### Searching crystals that contain selenium for a target volume per atom

The task is to find a crystal with a volume per atom of 21.922 Å³, within 0.500 Å³, among 14 crystals that contain selenium. Calculations run one by one with PET-OMAD-S in UPET 0.3.1. Each candidate's mean atomic mass is known in advance:

| candidate | mean atomic mass (u) |
|---|---|
| Mg4Te2SeS (P4mm) | 57.93 |
| CdHgTeSe (R3m) | 129.89 |
| Pb3SeS2 (Cmcm) | 127.45 |
| ZnHgSeS (P3m1) | 94.25 |
| Y4MgZnSe8 (F-43m) | 76.93 |
| CdHgSeS (Ima2) | 106.01 |
| Cd2TeSe (C2) | 107.85 |
| Sr6SeCN2 (P4/mmm) | 64.47 |
| Mg3ZnSe2S2 (I4/mmm) | 45.04 |
| Cd6TeSe5 (R3) | 99.74 |
| KSeCN (Pbcm) | 36.02 |
| Pb6Te5Se (P2/m) | 163.35 |
| Cu2HgSiTeSeS2 (Cm) | 78.31 |
| Sc4SeS3 (Pm-3m) | 44.37 |

Among crystals that contain selenium, a higher mean atomic mass mostly goes with a larger volume per atom. This is known from earlier results. The search uses it to pick candidates. First: Pb3SeS2. Result: 26.637 Å³. The value is too high, so the search moves to a lower mean atomic mass. ZnHgSeS has 94.25 u, and its result is 23.741 Å³. Drawing a straight line through the last two results gives a mean atomic mass of about 73.40 u. Y4MgZnSe8, at 76.93 u, is the nearest candidate left. Its result is 26.755 Å³. Unexpected: Y4MgZnSe8 ends up further from the target. The mean atomic mass is not the whole story. The search continues. To bring the result down, we pick a crystal with a lower mean atomic mass, namely KSeCN at 36.02 u. The calculation gives 22.124 Å³. This is the crystal that was looked for. The search ends here.